**HfZnCu2S4 (I-42m): setting the mean nearest-neighbour distance by biaxial strain in the (001) plane**

For HfZnCu2S4 (I-42m), runs with PET-MAD-S 1.6+D3(BJ) in UPET search for the biaxial strain in the (001) plane that brings the mean nearest-neighbour distance to 2.3145 Å, within 0.0006 Å. At settings other than -0.8, 0, +0.8 and +1.6 %, no runs can be done.

First run: 0 %, giving 2.3071 Å. Next is +0.8 %, chosen because stretching a crystal usually moves its atoms apart and the value so far is too low. It gives 2.3109 Å. Following a straight line through the last two runs leads to about +1.56 %. At +1.6 %, nearest to that, the result is 2.3148 Å. The target of 2.3145 Å is met within the tolerance, and the search is complete after three runs.